A crystal with a minimum direct gap of 0.58 eV, within 0.09 eV, is sought among 11 crystals that contain nitrogen. One candidate at a time is calculated with revPBE in Quantum ESPRESSO 7.5. All crystal structures had previously been relaxed using PBEsol. For all candidates, the mean atomic mass is known in advance, as listed below.

```
candidate    structure  mean atomic mass (u)
YAl2InN4          Pmm2                  39.2
Ge2SiN4             Cc                  32.8
GaInN2              Cm                  53.1
Y5GaN6           P-6m2                  49.9
Sc3In2N5        I4/mmm                  43.5
ScAlInN3          Imm2                  38.1
Ga3P2N            Imm2                  47.5
AlGaB2N4          P3m1                  21.8
Y2Al3N5           R-3m                  32.9
Sc3Al3In2N8       C2/m                  34.8
YGa5N6              Cm                  43.5
```

The choice of candidates is guided by earlier results for crystals that contain nitrogen. In these, the minimum direct gap is mostly smaller when the mean atomic mass is higher. The first candidate is YGa5N6, with a minimum direct gap of 1.93 eV. Since the value is too high, GaInN2 is taken next for its higher mean atomic mass of 53.1 u. The result is 0.57 eV. The crystal therefore meets the target. No further candidates were examined.